The question is which biaxial strain in the (001) plane gives Cs4Br3Cl (Cmmm) a mean nearest-neighbour distance of 3.6540 Å, with a tolerance of 0.0010 Å. PET-MAD-S 1.6 calculations in UPET 0.3.1 settle it. Only the settings -1.5, -1, -0.5 and 0 % are available for calculation, and no values in between can be run.

The first run, at -0.5 %, gives 3.6617 Å. It is known that stretching a crystal usually moves its atoms apart. Because the current value is too high, the next run used -1 % and obtained 3.6537 Å. This is within the tolerance. The search is complete after two runs.